**Screening crystals of space group P-3m1 for a target minimum direct gap**

Question: which of 11 crystals of space group P-3m1 has a minimum direct gap of 1.137 eV, within 0.070 eV? The minimum direct gap is calculated for one candidate at a time with rev-vdW-DF2 in CP2K.

Below are the candidates with their formation energy, obtained in earlier calculations.

```
candidate  formation energy (eV/atom)
GeSb4Te7                        -0.13
Na2PtF6                         -2.07
K2PtF6                          -2.23
ZrSn2S6                         -0.91
HfPtSe2S2                       -0.94
Ca2Bi2Se5                       -1.14
CdPb2SeS2                       -0.61
GeSiC2                           0.53
Rb2PtF6                         -2.24
Pt2SnS6                         -0.52
Cs2PtF6                         -2.25
```

Among crystals of space group P-3m1, a higher formation energy has mostly gone with a smaller minimum direct gap in earlier results, and the search uses this as a guide.

Run 1: Cs2PtF6, with 2.625 eV. That is too high, so a crystal with a higher formation energy is next: CdPb2SeS2, with a formation energy of -0.61 eV/atom. It gives 0.705 eV. On a linear estimate, the target corresponds to a formation energy of about -0.98 eV/atom. Running HfPtSe2S2, the closest remaining candidate at -0.94 eV/atom, gives 1.158 eV. At 1.158 eV, HfPtSe2S2 satisfies the target in three runs.